### Matching an ionisation energy specification within films that contain gallium

Question: which of 15 films that contain gallium has an ionisation energy of 6.668 eV, within 0.060 eV? The ionisation energy is calculated for one candidate at a time with WC in GPAW. The crystal structures had been relaxed with PBE before these calculations. From earlier calculations, the band gap of each candidate is:

| candidate | crystal structure | film | band gap (eV) |
|---|---|---|---|
| Ga5AsP4(010) | Cm | 5.9 Å | 0.429 |
| GaAs(110) | zinc blende | 16.3 Å | 0.710 |
| Ga3B2N5(110) | – | 8 Å, B at the surface | 1.013 |
| Ga4InAs5(100) | Imm2 | 4.1 Å | 1.503 |
| GaInAsN(11-20) | R3m | 7.6 Å | 0.507 |
| GaInBiAs(11-20) | R3m | 6.7 Å | 0.216 |
| GaInSbAs(11-20) | R3m | 6.6 Å | 0.229 |
| AlGaO3(0001) | R-3 | 17.9 Å | 3.525 |
| Ga3SbAsP(11-20) | P3m1 | 4.1 Å | 1.406 |
| GaP(110) | zinc blende | 5.8 Å | 0.485 |
| Ga2SbAs(11-20) | R3m | 10.6 Å | 0.455 |
| GaN(110) | zinc blende | 9.7 Å | 1.505 |
| Ga2AsP(11-20) | R3m | 4.0 Å | 1.757 |
| Ga3InAs4(010) | Cm | 10.4 Å | 0.906 |
| Ga2AsN(11-20) | P3m1 | 7.3 Å | 0.568 |

Within films that contain gallium, the band gap and the ionisation energy have tended to rise together: those with a larger band gap mostly have a higher ionisation energy. This informs the choice.

1. Ga3InAs4(010) was calculated first and gives 5.064 eV.
2. Next, AlGaO3(0001), picked for its larger band gap of 3.525 eV because the last value was too low. It returns 6.675 eV.

Target of 6.668 eV met. This crystal is the one the search was after.